Determination of the strain along [001] under uniaxial stress at which NbW2MoSe8 (Pmm2) attains a target uniaxial stress

The question addressed was at which strain along [001] under uniaxial stress the uniaxial stress of NbW2MoSe8 (Pmm2) attains 3.8 GPa, within 0.5 GPa. It was answered by PBE+D3(BJ) calculations performed with VASP. Calculations can be performed only at the following settings: -3, -1.5, +1.5 and +3 %.

The search was started at +3 %. The result was 4.8 GPa. A value that is too high has been obtained up to this point. Since more stretching needs more tensile stress, the setting +1.5 % is selected next, and the result is 2.5 GPa. No setting reaches the target within the tolerance. The target of 3.8 GPa lies between the results for the neighbouring settings +1.5 % and +3 %, but neither result is close enough. The closest is obtained with +3 %, at 4.8 GPa. A straight line between the two results reaches the target at about +2.3 %.